A target film height for GaInTeSe (single layer): search over the biaxial strain in its plane

For GaInTeSe (single layer), a film height of 5.16 Å is wanted, within 0.01 Å. The biaxial strain in its plane that gives it is found from PBEsol calculations in VASP. The runs are limited to -1.2, 0, +1.2 and +2.4 %.

The search is started at 0 %. The result is 5.21 Å. This is too high. From one run, the direction is not known. So a second run is made at -1.2 %. It gives 5.25 Å.

A straight line through the last two results points to about +1.5 %. The closest available setting, +1.2 %, gives 5.16 Å. The result is close enough to 5.16 Å, and the search is complete.

The table below lists each run from the text above. The order is that in which the runs were made.

| strain (%) | height (Å) |
|---|---|
| 0 | 5.21 |
| -1.2 | 5.25 |
| 1.2 | 5.16 |